# Finding the strain along [0001] under uniaxial stress that gives AlBAs2 (R3m) a desired mean nearest-neighbour distance

Suppose we need the mean nearest-neighbour distance of AlBAs2 (R3m) to be 2.1623 Å, within 0.0010 Å. Calculations with LDA in GPAW 26.7.0 tell us which strain along [0001] under uniaxial stress achieves this. Calculations are available only at the following settings: -1.5, 0, +1.5 and +3 %.

Starting at +3 %, the result is 2.1805 Å. The value so far is too high. Since stretching a crystal usually moves its atoms apart, the next setting to try is 0 %, which gives 2.1616 Å. The result lies within the tolerance of the target value, so no further runs are needed. Interpolated between the runs, the setting for exactly 2.1623 Å is about +0.11 %.